We looked for the strain along [11-20] under uniaxial stress that brings the uniaxial stress of FeSbSe3 (R3c) to 0.72 GPa (tolerance 0.08 GPa), calculating with PBEsol in VASP. Only -1.6, -0.8, +0.8 and +1.6 % can be used as settings for the runs.

At +0.8 % the result is 0.37 GPa. Because more stretching needs more tensile stress, a result that is too low calls for a move towards +1.6 %. That run gives 0.77 GPa. That is within the tolerance of the target, so the search stops here. Interpolated between the runs, +1.500 % would give 0.72 GPa exactly.